The task is to find the biaxial strain in the plane normal to [001] at which ScAl3 (Cu3Au type) has a pressure of -1.1 GPa, within 0.2 GPa, using PBE in the unnamed code. The choice is limited to -1.46, -1.33, -0.62, +0.89, +1.54 and +1.89 %, since runs are possible only there.

The first result, at -1.46 %, is 2.1 GPa. The value so far is too high. Since stretching a crystal lowers the pressure in it, the next setting is +0.89 %, which gives -1.2 GPa. The result is within the tolerance, and no further run is needed.